Finding the share of Se replaced by S that gives PbSe (rock salt) a wanted maximum zone-centre vibration frequency

The question is which share of Se replaced by S gives PbSe (rock salt) a maximum zone-centre vibration frequency of 121 cm⁻¹, allowing a deviation of 1 cm⁻¹. I answer it with VASP 6.6.1, at the PBEsol level. I can only run calculations at the following settings: 0, 25, 50, 75 and 100 %.

At 50 % the result is 105 cm⁻¹. The value is below the target. A single run does not tell me the direction, so I try 25 % next and get 98 cm⁻¹. I reverse direction and try 75 %, as the last step went the wrong way. It yields 112 cm⁻¹. I keep going the same way, to 100 %, since the last step did not go far enough. It yields 121 cm⁻¹. The result falls inside the tolerance, and I stop the search at this point.